## Selection from crystals of space group R-3m by shear modulus

The shear modulus is to be calculated, candidate by candidate, for 11 crystals of space group R-3m until one matches 20.3 GPa within 3.0 GPa. All runs use PET-OMat-S in UPET.

The candidates and their volume per atom, as obtained in earlier calculations, are:

```
candidate   volume per atom (Å³)
FeCo2Pt4                    14.0
CsLaCl4                     34.7
Sb                          32.0
LaY                         34.5
Mg3ZnSe4                    20.6
GaTlFe2Co4                  12.8
Sc2CN                       12.2
Ti2Fe4SnC                   12.2
NiPdSi4                     14.8
FeRu                        12.9
TaVGe2                      17.0
```

Earlier results for crystals of space group R-3m show that a larger volume per atom mostly goes with a lower shear modulus, which guides the choice of candidates.

The search begins with FeCo2Pt4. Its calculated shear modulus is 87.7 GPa. Too high: the next candidate needs a larger volume per atom. CsLaCl4, at 34.7 Å³, yields 9.0 GPa. A linear estimate from the last two results places the target near a volume per atom of 31.7 Å³. The closest remaining candidate, Sb at 32.0 Å³, yields 19.6 GPa. The search concludes with this crystal, which matches the target.